Finding a target effective electron mass among crystals that contain germanium

This search goes through 14 crystals that contain germanium to find one with an effective electron mass of 0.354 mₑ within 0.020 mₑ. Candidates are calculated one by one using r2SCAN in VASP. Earlier calculations give the band gap for each of the candidates, as listed below.

| candidate | band gap (eV) |
|---|---|
| ZrHfGe2O6 (P4mm) | 1.664 |
| GeSn3O8 (Pmmm) | 1.538 |
| Si6GeSnO16 (C2) | 4.730 |
| NaGeI3 (cubic perovskite) | 0.372 |
| HfSiGe2O8 (Cmmm) | 3.001 |
| CdGeTeS (R3m) | 0.316 |
| SiGeSn2O8 (Immm) | 2.280 |
| InGe3H3O6 (R3m) | 2.489 |
| ZrSiGeO6 (P2) | 5.155 |
| SiGeO4 (P6_3) | 5.112 |
| Rb4GeO4 (P-1) | 3.175 |
| SiGe7Sn2C10 (C2) | 1.672 |
| MgGeSeC (Pmm2) | 0.471 |
| K2GeF6 (Fm-3m) | 7.259 |

For crystals that contain germanium, earlier results suggest that the band gap and the effective electron mass rise together: a larger band gap mostly means a larger effective electron mass. The choice of candidate follows this rule.

We start with Si6GeSnO16, which gives 0.811 mₑ.

Since the result is too high, the next candidate should have a smaller band gap. We take ZrHfGe2O6 (1.664 eV) and get 0.524 mₑ.

To bring the result down, we choose MgGeSeC, whose band gap of 0.471 eV is smaller. Its result is 0.349 mₑ.

Its value is close enough to 0.354 mₑ, which makes it the crystal we wanted. The search took three runs.